One candidate at a time, PBEsol+D3(BJ) runs in GPAW look for a crystal among 8 sheets that contain gallium with a band gap of 1.57 eV, within 0.03 eV.

Earlier calculations already provide the mean nearest-neighbour distances of the candidates, shown here:

| candidate | form | mean nearest-neighbour distance (Å) |
|---|---|---|
| Ga2TeSe | single layer | 2.49 |
| GaS | 2 layers | 2.34 |
| AlGaTeSe | single layer | 2.50 |
| GaSe | turned 180°, Se over a hollow | 2.44 |
| AlGa5Te3Se3 | single layer | 2.50 |
| Ga2NCl | single layer | 2.01 |
| Ga2SeS | single layer | 2.40 |
| Al4Ga2Te3Se3 | single layer | 2.51 |

Since a larger mean nearest-neighbour distance has mostly meant a smaller band gap for sheets that contain gallium in earlier results, the next candidate is picked by its mean nearest-neighbour distance.

The search starts with Ga2SeS, which gives 2.35 eV. To come down, the next choice is AlGaTeSe, whose mean nearest-neighbour distance of 2.50 Å is larger. It gives 1.56 eV. The result meets the target of 1.57 eV, which ends the search with this crystal.